Using GPAW 26.7.0 with HSE06@PBE, we screen 10 crystals of space group Pmn2_1 one by one for a band gap of 0.399 eV within 0.070 eV. All crystal structures had been relaxed with rev-vdW-DF2 prior to these calculations.

For guidance, the mean atomic mass of each candidate is listed:

```
candidate  mean atomic mass (u)
Al2NCl                       26
GePbSeS                      98
Mo2TeS3                      69
Ga2NCl                       47
Tl2NCl                      115
CdPbSe2                     119
MgSnF4                       37
In2NCl                       70
W2TeSe3                     122
GeO                          44
```

For crystals of space group Pmn2_1, earlier results link a higher mean atomic mass mostly to a smaller band gap. This guides the selection. GeO is tried first, with a band gap of 1.808 eV. Since the value lies above the target, we turn to GePbSeS, whose mean atomic mass is higher at 98 u. It gives 0.852 eV. This is too high, so a crystal with a higher mean atomic mass follows: CdPbSe2 (119 u), giving 0.368 eV. This is the crystal sought, found after three runs.